### Searching crystals of space group P-6m2 for a given maximum zone-centre phonon frequency without LO shift

Among 9 crystals of space group P-6m2, we look for one with a maximum zone-centre phonon frequency without LO shift of 155.30 cm⁻¹ ± 20.00 cm⁻¹. Candidates are calculated one by one with PET-MAD-S 1.6 in UPET.

Known beforehand is the mean atomic mass of every candidate:

```
candidate,mean atomic mass (u)
Ta2NbN3,82.80
Sr2TlAsI2,118.06
Cs3Br2Cl,99.00
W2SiC,101.94
InAg2Sn,112.32
La2HfS2N2,78.35
SnPF,56.23
K2ZnCdSb2,83.25
Mg2MoBrN2,42.08
```

Earlier results for crystals of space group P-6m2 show that those with a higher mean atomic mass mostly have a lower maximum zone-centre phonon frequency without LO shift. This guides the choice.

The search starts with Ta2NbN3, which gives 726.86 cm⁻¹. Since the value is too high, the next candidate has a higher mean atomic mass: Sr2TlAsI2, with 118.06 u. Result: 167.15 cm⁻¹. The search is over: this is the crystal sought. Total: two runs.